## Locating the biaxial strain in the (0001) plane at which SiC (wurtzite) attains a required minimum direct gap

Using GPAW with PBE0@PBE, we determined which biaxial strain in the (0001) plane brings the minimum direct gap of SiC (wurtzite) to 5.591 eV, allowing a deviation of 0.010 eV. The crystal structures had previously been relaxed with PBE. Runs are available at -1, -0.5, 0, +0.5 and +1 % and at no other settings.

Starting at 0 %, we obtain 5.699 eV. Since the first value is above the target and its dependence on the setting is not yet known, a second run at +0.5 % was made. The result is 5.625 eV. This moves towards the target but does not reach it. Continuing in the same direction to +1 % yields 5.551 eV. Between the neighbouring settings +0.5 % and +1 % the result passes through the target of 5.591 eV, but neither setting itself comes within the tolerance. The best available result is therefore that for +0.5 %, 5.625 eV. On a linear interpolation, the target corresponds to about +0.73 %.